## Selecting among crystals that contain cadmium by band gap

The question is which of 8 crystals that contain cadmium has a band gap of 1.428 eV, within 0.060 eV. The band gap is calculated with PBE in GPAW, one candidate at a time. The calculations rest on structures relaxed earlier with PBEsol.

The search can draw on the mean atomic mass, which is known for every candidate:

| candidate | mean atomic mass (u) |
|---|---|
| Cd6TeSe4S (Cm) | 95.8 |
| ZnCdCu2Ag2 (Imm2) | 86.8 |
| CdAu (WC type) | 154.7 |
| MnCdAg2Cl6 (R3) | 59.6 |
| Cd3Se3O10 (P2_1) | 45.9 |
| CdHgS2 (Cm) | 94.3 |
| CsYCdN2 (P222) | 72.4 |
| Cd2SeS (Pm) | 84.0 |

Earlier results for crystals that contain cadmium show that those with a higher mean atomic mass mostly have a smaller band gap, and this guides the choice of candidates.

Calculation starts with Cd2SeS, whose band gap comes out at 0.810 eV.

A value that is too low calls for a lower mean atomic mass, so MnCdAg2Cl6, whose mean atomic mass is 59.6 u, is calculated next, giving 1.464 eV.

This crystal meets the target of 1.428 eV, so the search ends after two runs.